In this example we search for a value of the biaxial strain in the (001) plane. At that value, the in-plane stress of GeSnO2 (P4/nmm) should be -5.57 GPa, give or take 0.80 GPa. We use r2SCAN+rVV10 in VASP for every run. Only the following settings can be chosen for a run: -3, -1.5, +1.5 and +3 %.

At -3 %, the first calculation yields -7.87 GPa.

The current value is too low. Here the physics helps, since more stretching needs more tensile stress. The next setting is therefore -1.5 %. It gives -3.64 GPa. The search ends without a match. The target is -5.57 GPa. It lies between the results for -3 % and -1.5 %, which are neighbouring settings. Neither result is within the tolerance. -1.5 % comes closest, with -3.64 GPa. By linear interpolation, the target would be reached at about -2.2 %.